## Elastic constant C33 among crystals of three elements

Task: pick out, from 14 crystals of three elements, one with an elastic constant C33 of 89.6 GPa (within 10.0 GPa). The elastic constant C33 comes from PET-OMat-S runs in UPET, one crystal per run. Earlier calculations give the mean nearest-neighbour distance of each candidate. They are listed below.

```
candidate,structure,mean nearest-neighbour distance (Å)
Zr4TiN5,R-3m,2.257
Ta2Nb3N5,R-3m,2.201
Ca4As2O,I4/mmm,2.583
W3P2C,R32,2.362
YInAg,I4mm,3.046
ScGaN2,P4/mmm,2.206
Nb3CrN4,R-3m,2.162
Sr2CuS3,P-6,2.442
Cd2BiCl,R-3m,3.067
CoAgW4,R-3m,2.459
CdRuP2,R3m,2.322
In2Ni2Au,P3m1,2.602
ZrCr3B2,P6/mmm,2.281
CoNiSn,P3m1,2.527
```

Earlier results for crystals of three elements show a pattern. Those with a larger mean nearest-neighbour distance mostly have a lower elastic constant C33. This guides our choice. We begin with Cd2BiCl. It gives 46.0 GPa. The value falls short. We choose YInAg next, since its mean nearest-neighbour distance, 3.046 Å, is smaller. It gives 85.5 GPa. So this crystal is the one sought. We stop here.